**Finding the thickness of a film with (010) faces that gives WSiGe (Cmmm) a chosen density of states near the Fermi level**

Let me now determine at which thickness of a film with (010) faces the density of states near the Fermi level of WSiGe (Cmmm) equals 0.393 states/eV per atom to within 0.030 states/eV per atom. I calculate it with PBE, running GPAW. My calculations are limited to the following settings: 4, 8.1, 12.1 and 16.2 Å.

I begin at 12.1 Å, which gives 0.485 states/eV per atom. The value is too high. With only one run I cannot yet tell in which direction to move, so I make a second run at 4 Å, which gives 1.020 states/eV per atom. The value moved the wrong way. I try 16.2 Å, on the opposite side, and obtain 0.402 states/eV per atom. The result lies within the tolerance of the target, so I am done after three runs.